The question now is which of 11 crystals that contain magnesium has a band gap of 2.11 eV, to within 0.10 eV. I calculate the band gap with WC in SIESTA 5.4.2, one candidate at a time. I should add that the structures themselves were relaxed earlier with r2SCAN, not with the method used for these values. The following table gives the mean atomic mass of the candidates, which is known beforehand.

```
candidate          mean atomic mass (u)
Mg2Zn2Te3S (Pmm2)                 74.28
Mg3WO6 (R-3)                      35.27
SrMg2Sb2 (P-3m1)                  75.95
Mg3ZnTe4 (Cmmm)                   81.09
MgNi2Te3 (P6_322)                 87.42
MgCd3Se4 (R-3m)                   84.68
Mg4PbSe2S3 (I4mm)                 55.85
K2MgC2O6 (R-3m)                   20.23
MgZn2CdS4 (Amm2)                  49.46
Mg2SnS3 (P-3m1)                   43.92
SrMg2P2 (P-3m1)                   39.64
```

For crystals that contain magnesium, I know from earlier results that the band gap mostly falls as the mean atomic mass rises. Where I need a smaller band gap, I pick a candidate whose mean atomic mass is higher.

1. Starting with Mg4PbSe2S3, I get 1.00 eV.
2. The value falls short, so I look for a lower mean atomic mass and pick SrMg2P2, at 39.64 u. Its result is 1.39 eV.
3. Since the value lies below the target, I choose a crystal with a lower mean atomic mass. This is K2MgC2O6 (20.23 u), which gives 4.00 eV.
4. A straight line through the last two results puts the target at a mean atomic mass of about 34.29 u. Of the crystals left, Mg3WO6 comes nearest, at 35.27 u, and it gives 3.21 eV.

This is where the search ends without a match. The rule and the results both point to a mean atomic mass between 35.27 u and 39.64 u, and no untried candidate has one there. The nearest result belongs to SrMg2P2, at 1.39 eV.